Which of the crystals that contain barium has the wanted volume per atom

Candidates: 11 crystals that contain barium. Wanted: a volume per atom of 12.591 Å³, tolerance 1.000 Å³. The volume per atom is computed candidate by candidate with PW91 in GPAW. The table lists the mean atomic mass of all candidates, known beforehand.

```
candidate,structure,mean atomic mass (u)
BaMgS2,R-3m,56.44
BaCaSn2O6,Fm-3m,51.08
BaHfN2,R3m,85.96
BaSnO3,cubic perovskite,60.81
BaS,rock salt,84.70
BaLiF3,cubic perovskite,40.25
BaSrF4,P4/mmm,50.16
K3Ba,Fm-3m,63.66
BaPbAsI,Pmm2,136.59
Ba2SrO3,P-3m1,68.38
BaF2,fluorite,58.44
```

For crystals that contain barium, earlier results link mean atomic mass and volume per atom. A higher mean atomic mass mostly means a larger volume per atom. The next candidate is chosen on that basis.

The search starts with BaS, which gives 33.320 Å³. The value is too high, so the search moves to a lower mean atomic mass. BaMgS2 has 56.44 u, and its result is 24.914 Å³. That is too high. Next comes a crystal with a lower mean atomic mass: BaLiF3, at 40.25 u. It gives 13.196 Å³. The target was 12.591 Å³. This crystal meets it. No further candidates are needed.